# Finding a crystal with a chosen mean nearest-neighbour distance among crystals that contain silicon

Here we search among crystals. There are 11 crystals that contain silicon to choose from. We want a mean nearest-neighbour distance of 2.543 Å (within 0.030 Å). Each calculation uses UPET with PET-OMat-S and covers one candidate. To guide the choice, we use the mean atomic mass. It is known for all candidates, as listed below.

| candidate | structure | mean atomic mass (u) |
|---|---|---|
| HfPtRuSi2 | I-4m2 | 106.16 |
| Si7Ge4C3 | R3m | 37.37 |
| Si2Ge3Sn5 | R3m | 86.76 |
| Si3Sn4Pb | Cm | 95.79 |
| CoNiRuSi6 | P3m1 | 43.02 |
| Ta3Mo5Si8 | Pmm2 | 77.95 |
| CoPt2RuSi8 | P2/m | 64.57 |
| HfTiSi8C10 | Cm | 28.56 |
| SiSn3O8 | R-3 | 42.68 |
| Ni2Ir2Si3Ge | Pm | 82.34 |
| WMoSiC | P3m1 | 79.97 |

We can use a trend seen in crystals that contain silicon. Those with a higher mean atomic mass mostly have a larger mean nearest-neighbour distance.

Our first calculation is for Si2Ge3Sn5. It gives 2.610 Å.

Since the value exceeds the target, the next candidate should have a lower mean atomic mass. This is Ta3Mo5Si8, at 77.95 u, which yields 2.542 Å.

We have found the crystal we were looking for. The search is over.